We look for an elastic constant C11 of 259.37 GPa, within 6.00 GPa, among 10 crystals that contain platinum. One crystal is calculated at a time. The method is SevenNet-0, and the program is SevenNet 0.13.0.

Previously calculated values of the formation energy are shown below. Each row is one candidate.

```
candidate   structure  formation energy (eV/atom)
FePt           P4/mmm                       -0.23
MgCdPt4           P-6                       -0.41
GdPtBi       P4_2/mmc                       -0.83
Fe2PtRu        P4/mmm                       -0.01
NiPtGe3          P3m1                       -0.24
CoPtRu2Si8       R-3m                       -0.44
Co3Cu4Pt         P3m1                        0.06
Al2CoPtRu2       P4mm                       -0.49
MgPd2Pt5       I4/mmm                       -0.30
PdPtSbI          P3m1                       -0.26
```

Candidates are chosen with one trend in mind. In earlier results for crystals that contain platinum, those with a higher formation energy mostly show a higher elastic constant C11. The first crystal tried is Al2CoPtRu2, with an elastic constant C11 of 220.99 GPa. The last result is too low. A higher formation energy should help, so MgPd2Pt5 (-0.30 eV/atom) is calculated. It gives 219.76 GPa. This goes against the rule of thumb. MgPd2Pt5 moved the result away from the target. Factors other than the formation energy play a part. A value below the target calls for a higher formation energy. The choice is NiPtGe3, whose formation energy is -0.24 eV/atom, and its result is 123.14 GPa. The result for NiPtGe3 moved away from the target, against the rule of thumb. So the formation energy is not all that counts. The search goes on. Since the result falls short of the target, the next candidate should have a higher formation energy. Co3Cu4Pt is chosen (0.06 eV/atom), and 263.55 GPa is obtained. This crystal meets the target. No further candidates were checked.